# Selecting from crystals of space group P4mm that contain oxygen a crystal of given mean nearest-neighbour distance

To identify, among 13 crystals of space group P4mm that contain oxygen, a crystal with a mean nearest-neighbour distance of 2.04 Å to within 0.01 Å, rev-vdW-DF2 calculations in VASP are carried out for one candidate after another.

The candidates, together with their mean atomic mass, already known, are set out below.

```
candidate   mean atomic mass (u)
V2TeI2O                    83.21
BiFeO3                     62.56
CdCu2Pb3O6                 79.76
ZnPb2O3                    87.96
CdSn5O6                    66.83
ZnGe2O3                    43.11
MgCdCu2O4                  40.98
ZnCdCuO3                   48.22
ZnSn2O3                    58.47
CuGe2Pb3O6                 77.20
ZnCuO2                     40.23
GeSn3O4                    61.59
Mg2CdGeO4                  37.21
```

Among crystals of space group P4mm that contain oxygen, a higher mean atomic mass has generally gone together with a larger mean nearest-neighbour distance in earlier results. The search makes use of this.

1. The calculation for CdSn5O6, the first candidate, yields 2.23 Å.
2. To lower the result, a candidate with a lower mean atomic mass is needed, and MgCdCu2O4 (40.98 u) is calculated next, giving 2.00 Å.
3. The two most recent results, taken as lying on a straight line, indicate a mean atomic mass of approximately 45.48 u. ZnGe2O3, with 43.11 u, is closest to this and yields 2.04 Å.

The result agrees with the target of 2.04 Å to within the tolerance, so this crystal is the one required.